# Finding the strain along [010] under uniaxial stress at which YAl2N3 (Cmc2_1) reaches a target band gap

To determine at which strain along [010] under uniaxial stress the band gap of YAl2N3 (Cmc2_1) comes to 2.22 eV (within 0.01 eV), we performed a series of PBE calculations with VASP 6.6.1. The geometries were taken from earlier relaxations performed with PBEsol. Runs can be carried out only at -2, -1, 0, +1 and +2 %, with no intermediate settings.

Starting at 0 %, we obtain 2.29 eV. This exceeds the target, so a second run at +2 % was needed to see which way to proceed, and it gives 2.35 eV. According to a linear estimate from the last two runs, the target is reached at about −2.3 %. At −2 %, the closest available setting, we find 2.22 eV. The value is within the tolerance, which ends the search.

A full record of these runs, arranged in the order in which they were performed, is given in the table that follows.

```
strain (%)  band gap (eV)
0                    2.29
2                    2.35
−2                   2.22
```